This section searches for the share of V replaced by Cr that gives V (bcc) a lattice parameter a of 2.9423 Å, with a tolerance of 0.0090 Å. All runs use AM05, as implemented in VASP 6.6.1. Calculations are available only at 0, 25, 50 and 75 %.

A first calculation at 75 % gives 2.8352 Å.
The first run sat at the limit of the available settings and fell short of the target. The next run, with 25 %, gives 2.9143 Å.
From a linear estimate through the last two points, the target lies at about 7 %. The run at the nearest available setting, 0 %, gives 2.9581 Å.
The search ends without a match. Settings 0 % and 25 % are neighbours and bracket 2.9423 Å, yet both results fall outside the tolerance. The nearest result is 2.9581 Å, from 0 %, and a straight line between the two gives the target at roughly 9 %.